Among 13 crystals that contain zinc I want to find one with a formation energy of -1.49 eV/atom, within 0.05 eV/atom. The formation energy is computed with AM05 in SIESTA 5.4.2 for one candidate after another. Earlier calculations give me the mean nearest-neighbour distance for each candidate, as follows.

| candidate | structure | mean nearest-neighbour distance (Å) |
|---|---|---|
| Mg3ZnSe4 | P-43m | 2.5171 |
| ZnCdTe2 | R3m | 2.7050 |
| CaZn3O4 | Pm-3m | 2.2050 |
| Zn2GeSnO6 | R3 | 1.9620 |
| Zn2NCl | P3m1 | 2.0319 |
| Zn4Te2SeS | C2/m | 2.6154 |
| Zn5Cd3O8 | Pm | 1.9958 |
| ZnCd3Te4 | Cmmm | 2.8460 |
| ZnCd3O4 | Cmmm | 2.2288 |
| ZnPbTe2 | R-3m | 2.9747 |
| TiZn | CsCl type | 2.6803 |
| Mg2ZnTe3 | P-3m1 | 2.9005 |
| ZnCd3S4 | Cm | 2.4416 |

Earlier results tell me that, for crystals that contain zinc, the formation energy mostly follows the mean nearest-neighbour distance. This guides which candidate I try next.

For Mg2ZnTe3, the first candidate, I find -0.56 eV/atom. Too high, then. I move to ZnCd3O4, whose mean nearest-neighbour distance is smaller at 2.2288 Å, and get -1.15 eV/atom. That is too high, so I turn to a crystal with a smaller mean nearest-neighbour distance: Zn5Cd3O8, at 1.9958 Å. It gives -1.33 eV/atom. Since the value lies above the target, I choose a crystal with a smaller mean nearest-neighbour distance. This is Zn2GeSnO6 (1.9620 Å), which gives -1.51 eV/atom. The result lies within the tolerance of the target, which makes this the crystal I wanted.